The question was at which share of Hg replaced by Zn the mean nearest-neighbour distance of HgS (zinc blende) reaches 2.3798 Å, to within 0.0080 Å. I've tried to answer it with PET-OMat-S calculations in UPET. Bear in mind that the only settings available for runs are 0, 25, 50, 75 and 100 %.

Starting at 100 %, I obtained 2.3589 Å. The opening run took the setting at one limit of the range and fell short. Every remaining candidate therefore lay on one side, and 75 % came next, giving 2.3971 Å. So the search ends without a match. The target, 2.3798 Å, falls between the results for the neighbouring settings 75 % and 100 %, and neither is within the tolerance. The closest result is 2.3971 Å, for 75 %. On a straight line between the two, the target would be met at about 86 %.